## Search for the thickness of a film with (100) faces at which KMgSb (P4/nmm) reaches a given ionisation energy

At which thickness of a film with (100) faces does the ionisation energy of KMgSb (P4/nmm) reach 3.11 eV, within 0.03 eV? Calculations with PBE in VASP answer this. Each run must use one of the following settings: 4.8, 9.7, 14.5 and 19.4 Å.

The search starts at 19.4 Å with a result of 3.64 eV.

Result of the first run, at the edge of the range: too high. The search therefore moves to the only side left and runs 14.5 Å, obtaining 3.62 eV.

Not far enough yet. The run at 4.8 Å, further in the same direction, gives 3.11 eV.

This meets the target 3.11 eV within the tolerance. The search ends here, after three runs.

Each run from this workflow appears below, in the sequence in which it was made.

```
thickness (Å)  ionisation energy (eV)
19.4                             3.64
14.5                             3.62
4.8                              3.11
```